Searching crystals of space group I-4 for a given lattice parameter a

Which of 8 crystals of space group I-4 has a lattice parameter a of 6.4141 Å, within 0.0500 Å? We calculate the lattice parameter a with SOGGA in VASP 6.6.1, one candidate at a time. For every candidate the mean atomic mass is already known. The table gives it.

| candidate | mean atomic mass (u) |
|---|---|
| LiCuHgPbTe4 | 124 |
| Al4SeC2S | 30 |
| Cu2ZnSnSe4 | 78 |
| NaGa2AgTe4 | 98 |
| LaYV2O8 | 38 |
| In4SeC2S | 74 |
| CaMgGaAgSe4 | 70 |
| GaInCuAgSe4 | 84 |

Earlier results for crystals of space group I-4 show that those with a higher mean atomic mass mostly have a larger lattice parameter a. This guides the choice of candidates.

A first calculation, for CaMgGaAgSe4, returns 6.1057 Å. Too low a value calls for a higher mean atomic mass. With 84 u, GaInCuAgSe4 fits, and its calculation yields 5.8158 Å. The rule of thumb fails for GaInCuAgSe4, whose result lies further from the target. The mean atomic mass therefore does not determine everything, and we carry on. We are below the target and move to LiCuHgPbTe4, whose mean atomic mass of 124 u is higher. This gives 6.3888 Å. With this crystal the search reaches its goal. It takes three runs in all.